I searched for the biaxial strain in the (001) plane at which the minimum direct gap of GaAlAs2 (P-4m2) is 1.62 eV, give or take 0.02 eV, using HSE06@PBE in GPAW. Before these calculations, I relaxed the structures with PBEsol. Runs are possible at -1.6, -0.8, 0, +0.8 and +1.6 % and at no setting in between.

First I tried 0 % and got 1.89 eV. The value was above the target, so I added a run at −1.6 % to see the direction. That gave 1.99 eV. Wrong direction. Going to the other side, at +1.6 %, gave 1.62 eV. This lands close enough to the target of 1.62 eV, and the search ended after three runs.